**Choice of the share of Bi replaced by In for a given lattice parameter a of AuBi (NiAs type)**

At which share of Bi replaced by In does the lattice parameter a of AuBi (NiAs type) reach 4.3533 Å, within 0.0200 Å? We answer this with r2SCAN+SOC calculations in the unnamed plane-wave code. Runs are possible only at 0, 16.7, 50, 83.3 and 100 %.

First run: 0 %, giving 4.6182 Å.

The starting setting was at the edge of the range, and its value is too high. So the search can only move one way. Next is 16.7 %, with a result of 4.5809 Å.

That moved toward the target but fell short. At 50 %, further on, the result is 4.4446 Å.

From a straight line through the last two points, the target lies at about 72 %. The run at 83.3 % gives 4.3575 Å.

The target is met within the tolerance, and the search is complete.

The full list of runs is given below, in run order.

```
share replaced (%),a (Å)
0,4.6182
16.7,4.5809
50,4.4446
83.3,4.3575
```